On the choice of pressure for a given lattice parameter a of ZrTiO4 (P-4m2)

The aim is to find the pressure at which the lattice parameter a of ZrTiO4 (P-4m2) reaches 3.5418 Å, within 0.0020 Å. This is determined by a series of rigid-ion Morse calculations in LAMMPS. Calculations are available only at the following settings: 0, 2, 4 and 8 GPa.

The initial setting is 0 GPa. This gives 3.5651 Å.

So far the value is too high. It is known that pressure usually shortens the lattice parameters. The search therefore moves to 4 GPa, and the result is 3.5428 Å.

The result lies within the tolerance, so the search is concluded.